Goal: find which of 9 crystals of space group P2/m has a shear modulus of 24.00 GPa, within 3.00 GPa. The shear modulus is calculated for one candidate at a time with SevenNet-0 in SevenNet.

Volume per atom of each candidate, from earlier calculations:

| candidate | volume per atom (Å³) |
|---|---|
| TaNb3Se8 | 23.5 |
| Li4Mg2ZnCdAg8 | 17.3 |
| Hf2SiGeO8 | 10.7 |
| In6Co2CuAu3 | 20.7 |
| Ta3NbO8 | 12.1 |
| FeCo3 | 10.6 |
| TiTaW2 | 16.6 |
| Ca4Li7Al | 26.5 |
| Mg2ZnCd3Se6 | 23.1 |

Earlier results for crystals of space group P2/m show that those with a larger volume per atom mostly have a lower shear modulus. This guides the choice.

First candidate: Hf2SiGeO8, with a shear modulus of 114.34 GPa. The value lies above the target. A larger volume per atom is called for, and Ca4Li7Al, at 26.5 Å³, gives 9.03 GPa. A linear estimate from the last two results points to a volume per atom near 24.3 Å³. The closest remaining candidate is TaNb3Se8, at 23.5 Å³, which gives 35.50 GPa. Target 24.00 GPa not reached. The rule behind the search and the results to date point to a volume per atom between 23.5 Å³ and 26.5 Å³. No untried candidate lies there. The closest result came from TaNb3Se8, with 35.50 GPa.